Tuning the density of BeSe (NiAs type) by pressure

The aim is to find the pressure at which the density of BeSe (NiAs type) reaches 5.226 g/cm³, within 0.020 g/cm³. Calculations with HSE06 in VASP answer this. Runs were possible only at the settings 0, 2, 4, 6 and 8 GPa.

A first calculation at 8 GPa returns 5.388 g/cm³. The result so far is too high. It is known that pressure raises the density. The next run therefore uses 6 GPa. It gives 5.301 g/cm³. By a linear estimate, the target lies at roughly 4.3 GPa. The run is made at 4 GPa, the nearest available setting. It returns 5.212 g/cm³. The tolerance is met, and the search stops after three runs.